The task is to find the biaxial strain in the (0001) plane that puts the mean nearest-neighbour distance of Al2PN (P3m1) at 2.044 Å, with a tolerance of 0.001 Å. We calculate with PBEsol, using SIESTA. The available settings are -0.75, 0, +0.75 and +1.5 %. There are no runs at any other setting.

The first run is at -0.75 % and gives 2.030 Å.

The value so far is too low. Since stretching a crystal usually moves its atoms apart, the next setting to try is 0 %, on the side that this points to. It gives 2.034 Å.

On a straight line through the last two results, the target sits at about +1.88 %. At +1.5 %, the nearest setting, we get 2.044 Å.

That is close enough to 2.044 Å, within the tolerance, so the search ends after three runs.